# Finding the biaxial strain in the (001) plane that gives Hf2SiSnO8 (I-4m2) a chosen minimum direct gap

The target is a minimum direct gap of 3.357 eV for Hf2SiSnO8 (I-4m2), with a tolerance of 0.007 eV. Runs with PBE in CP2K are made at different values of the biaxial strain in the (001) plane until it is met. Calculations are available only at 0, +1, +2 and +3 %.

A first run at 0 % gives 3.405 eV.

The first run used an extreme setting, and its value was too high. Only settings on one side therefore remain. The next run uses +1 %. It gives 3.358 eV. This meets the target of 3.357 eV within the tolerance. Two runs were needed in total.